This search covers 10 crystals of space group Imm2 that contain arsenic. It looks for a maximum zone-centre phonon frequency without LO shift of 323.73 cm⁻¹, within 3.00 cm⁻¹. Each run is a GFN1-xTB calculation in tblite 0.8.0 for a single candidate. The bulk modulus of each candidate is known from earlier calculations. The values are listed below.

| candidate | bulk modulus (GPa) |
|---|---|
| AlIn4AsP4 | 66 |
| AlGa4As5 | 54 |
| B5SbAs2P2 | 152 |
| Al3As2P | 68 |
| In3AsP2 | 62 |
| GaIn4AsP4 | 67 |
| In5As2P3 | 61 |
| Ga2InAsP2 | 68 |
| Ga2In3As2P3 | 65 |
| Al5AsP4 | 69 |

Earlier results for crystals of space group Imm2 that contain arsenic show a trend. Those with a higher bulk modulus mostly have a higher maximum zone-centre phonon frequency without LO shift. This guides the choice of candidates.

The first candidate is In3AsP2. Its maximum zone-centre phonon frequency without LO shift comes out as 340.38 cm⁻¹. The last result is too high. A crystal with a lower bulk modulus is next. This is In5As2P3, with a bulk modulus of 61 GPa. It gives 345.42 cm⁻¹. Against expectation, In5As2P3 moved the result away from the target. The bulk modulus does not explain everything. Since the value is too high, AlGa4As5 follows. Its bulk modulus of 54 GPa is lower. The calculation gives 325.27 cm⁻¹. Its value meets the target of 323.73 cm⁻¹ within the tolerance. The search stops with this crystal.